I looked for the share of Pb replaced by Cd at which the density of Pb (fcc) reaches 9.6 g/cm³, within 0.1 g/cm³, by calculating it with PBEsol in VASP 6.6.1. Only 0, 25, 50, 75 and 100 % can be used as settings.

A first run at 0 % results in 11.4 g/cm³. First run: an extreme setting, and the value is too high. There is nothing further out in that direction, so the search moves the other way. 25 % gives 10.8 g/cm³. A straight line through the last two runs reaches the target at about 75 %. The nearest available setting is 75 %, which gives 9.5 g/cm³. The value is within the tolerance, so the search was complete after three runs.

All runs discussed above are listed in the table that follows, from first to last.

```
share replaced (%),density (g/cm³)
0,11.4
25,10.8
75,9.5
```